**A survey of crystals that contain oxygen for a chosen effective hole mass**

Which of 8 crystals that contain oxygen has an effective hole mass of 1.841 mₑ, within 0.090 mₑ? The effective hole mass is determined for one candidate at a time with GPAW 26.7.0 using PBE+U. Structural relaxation preceded the calculations and was performed with PBEsol. For each of the candidates, the band gap has already been calculated in earlier work, and these values are collected in the table below.

| candidate | structure | band gap (eV) |
|---|---|---|
| VGaO4 | Cmmm | 0.77 |
| NaLiAlCoO4 | Cm | 2.93 |
| Ta2ZnO6 | P4_2/mnm | 2.92 |
| Li2TaAsO6 | R-3 | 2.90 |
| CuAuO | Cmme | 0.41 |
| NbAlO4 | I-4m2 | 1.77 |
| Cu4SO | P-43m | 1.60 |
| CaTa2O6 | P4_2/mnm | 2.72 |

Earlier results for crystals that contain oxygen point to a common trend: where the band gap is larger, the effective hole mass is mostly larger as well. This relation guided the choice of candidates. Beginning with NaLiAlCoO4, one obtains an effective hole mass of 5.218 mₑ. Too high a result leads next to VGaO4, whose band gap of 0.77 eV is smaller, and the calculation gives 1.810 mₑ. The crystal thus satisfies the requirement, and the search concluded after two runs.